For TaSO (Pmn2_1), which pressure gives a volume per atom of 15.28 Å³, within 0.04 Å³? We answer this with calculations in CP2K 2026.2, using PBE. The choice of settings is limited to 0, 1.5, 3 and 6 GPa, and no further values can be calculated.

Starting at 0 GPa, we obtain 15.74 Å³.

So far the result is too high. Given that pressure lowers the volume per atom, the setting on the side indicated is 3 GPa, and it yields 15.29 Å³.

The value lies inside the tolerance, so the search finishes with two runs.